# SnPbO2 (P4/nmm): reaching a set band gap by adjusting number of layers

My target is a band gap of 0.88 eV for SnPbO2 (P4/nmm), with a tolerance of 0.06 eV. I vary the number of layers and calculate each setting with rev-vdW-DF2 in Quantum ESPRESSO. Runs are possible only at 1, 2, 3 and 4 layers, so the answer has to come from these settings.

My first calculation was at 3 layers. The result is 1.06 eV.

That is too high, but from one run I cannot yet say which way the setting should change. A second run at 2 layers gives 1.73 eV.

The last step went the wrong way. The next run, at 4 layers on the opposite side, gives 0.91 eV.

This is within the tolerance, so I stopped the search after three runs.

The following table gathers the runs discussed above, listed in the sequence in which I performed them.

| layers | band gap (eV) |
|---|---|
| 3 | 1.06 |
| 2 | 1.73 |
| 4 | 0.91 |